Which biaxial strain in the (001) plane gives Ba2SrTi3O9 (Cmmm) the mean nearest-neighbour distance we want?

Calculations with SevenNet-l3i5, run in SevenNet 0.13.0, are used here to find the biaxial strain in the (001) plane that brings the mean nearest-neighbour distance of Ba2SrTi3O9 (Cmmm) to 2.118 Å within 0.003 Å. The search is confined to -3, -1.5, 0, +1.5 and +3 %, as these are the only settings at which runs can be made.

Starting at +1.5 %, the calculation gives 2.169 Å. It is well established that stretching a crystal usually moves its atoms apart. Given that the current value is too high, 0 % is the natural next choice, and it yields 2.160 Å. The direction was right but the distance was not, so -1.5 % comes next, with a result of 2.139 Å. A linear estimate puts the target at about -3.0 %. With -3 % as the closest available setting, the calculation returns 2.118 Å. That is within the tolerance, so the search ends after four runs.